Problem: find the pressure at which the density of Mg4ZnCdO6 (P2/m) reaches 5.52 g/cm³ within 0.02 g/cm³. The density is calculated with SevenNet-0+D3(BJ) in SevenNet. Only the settings 0, 4, 8, 12 and 16 GPa can be computed.

Run 1: at 0 GPa, result 5.06 g/cm³.
The setting 4 GPa is chosen next, since the value so far is too low and pressure raises the density. The calculation at 4 GPa gives 5.19 g/cm³.
The linear estimate based on the last two runs is 14.2 GPa. At 16 GPa, the nearest setting available, the result is 5.52 g/cm³.
The result lies within the tolerance, so the search ends here.